Which of the films with (0001) faces has the work function I was after

The question is which of 15 films with (0001) faces has a work function of 4.894 eV, within 0.050 eV. I calculated the work function one candidate at a time with PBE in GPAW.

The table below lists the mean nearest-neighbour distance of every candidate, as known from earlier calculations.

```
candidate	crystal structure	film	mean nearest-neighbour distance (Å)
InAg2(0001)	–	14 Å, In at the surface	2.93
Al3Ni2(0001)	P-3m1	19.7 Å	2.44
Cu(0001)	hcp	6.4 Å	2.56
PdRu(0001)	–	9 Å, Pd at the surface	2.64
Zr(0001)	hcp	15.5 Å	3.10
Sc2Hf3Ta3(0001)	–	10 Å, Ta at the surface	2.89
Al(0001)	P6_3/mmc	7.1 Å	2.84
In(0001)	–	14 Å, In at the surface	3.35
Pd2Rh(0001)	CdI2 type	20.2 Å	2.74
VSi2(0001)	P6_422	4.2 Å	2.45
Mg7In2Au3(0001)	–	13 Å, In at the surface	2.80
Mg2ScAu(0001)	–	8 Å, Sc at the surface	2.82
ScCd3(0001)	–	7 Å, Cd at the surface	3.08
Ta2NbCo9(0001)	P-3m1	12.6 Å	2.52
CuAu2(0001)	P-3m1	20.1 Å	2.69
```

For films with (0001) faces, earlier results show that those with a larger mean nearest-neighbour distance mostly have a smaller work function, so I used that to guide the choice.

For ScCd3(0001), my first candidate, the work function is 3.990 eV. The value is too low, so CuAu2(0001) is tried next for its smaller mean nearest-neighbour distance of 2.69 Å. It gives 4.862 eV. This crystal is the one I was searching for.